### Setting the volume per atom of NaLuTi2O6 (Amm2) by pressure

Calculations with WC in SIESTA 5.4.2 determine at which pressure the volume per atom of NaLuTi2O6 (Amm2) reaches 10.92 Å³, to within 0.03 Å³. Only the settings 0, 2.5, 5 and 7.5 GPa can be computed.

A first calculation at 0 GPa returns 11.42 Å³.

So far the result is too high. Because pressure lowers the volume per atom, the search moves to 2.5 GPa. The result there is 11.24 Å³.

A straight line through the last two runs reaches the target at about 6.9 GPa. The nearest available setting, 7.5 GPa, gives 10.92 Å³.

This is within the tolerance, so the search ends.